Determination of the biaxial strain in its plane at which WMo3Te7Se (single layer) attains a given film height

The film height of WMo3Te7Se (single layer) is to be brought to 11.32 Å, with a tolerance of 0.02 Å, by varying the biaxial strain in its plane. All values are obtained from PET-OMat-S calculations in UPET 0.3.1. The settings at which a calculation may be performed are restricted to 0, +0.5, +1 and +1.5 %.

A first run is made at 0 %, and a value of 11.61 Å is obtained. At the first setting, which lies at one end of those available, the value is too high. It follows that the next candidate is +0.5 %. This run gives 11.45 Å.

From a linear estimate based on the last two results, the target should be reached near +0.91 %. The run is therefore made at +1 %, the closest setting available, and 11.32 Å is obtained. The required value, 11.32 Å, is reproduced within the tolerance, and the search is concluded.